**Matching a set maximum zone-centre phonon frequency without LO shift across crystals of space group P4/mmm that contain sulfur**

This entry searches 9 crystals of space group P4/mmm that contain sulfur for a maximum zone-centre phonon frequency without LO shift of 156 cm⁻¹. A deviation of 10 cm⁻¹ is accepted. Each candidate is calculated in turn with SevenNet-l3i5 in SevenNet 0.13.0.

The table below lists one value per candidate. That value is the bulk modulus, taken from earlier calculations.

| candidate | bulk modulus (GPa) |
|---|---|
| MgPbSeS | 57.93 |
| TlBiSeS | 50.55 |
| Cd4Te2SeS | 58.15 |
| SrCaCu2S4 | 62.78 |
| NbSF2 | 96.50 |
| LaVSO2 | 154.11 |
| GaInS2 | 58.29 |
| K2TaNbS6 | 75.25 |
| LaFeSO2 | 105.47 |

This search draws on earlier results for crystals of space group P4/mmm that contain sulfur. In those, the maximum zone-centre phonon frequency without LO shift was mostly higher when the bulk modulus was higher. The next candidate is chosen accordingly. For SrCaCu2S4, the first candidate, the maximum zone-centre phonon frequency without LO shift is 268 cm⁻¹. This is above the target. The next candidate should have a lower bulk modulus. The choice is TlBiSeS (50.55 GPa), which gives 138 cm⁻¹. If the last two results are joined by a straight line, the target corresponds to a bulk modulus of roughly 52.24 GPa. Among those not yet calculated, MgPbSeS (57.93 GPa) is nearest, and the result is 186 cm⁻¹. No match was found. For the wanted crystal, the bulk modulus should lie between 50.55 GPa and 57.93 GPa. This follows from the results so far and from the rule that guided the search. No candidate left untried falls between these values. The result nearest to this range was that of TlBiSeS, at 138 cm⁻¹.